## Which pressure gives Si2GeC (P3m1) the volume per atom we want?

At which pressure does the volume per atom of Si2GeC (P3m1) reach 12.774 Å³, within 0.100 Å³? We answer this with PET-OMAD-S calculations in UPET 0.3.1. In this exercise, calculations are limited to 0, 4, 8 and 16 GPa.

At 0 GPa, the first calculation gives 15.012 Å³.
The current value is too high. We know that pressure lowers the volume per atom. That points to 8 GPa as the next setting, and it gives 13.453 Å³.
The direction was right, the step too small. At 16 GPa, further along, the result is 12.728 Å³.
This is within the tolerance, so the search ends here.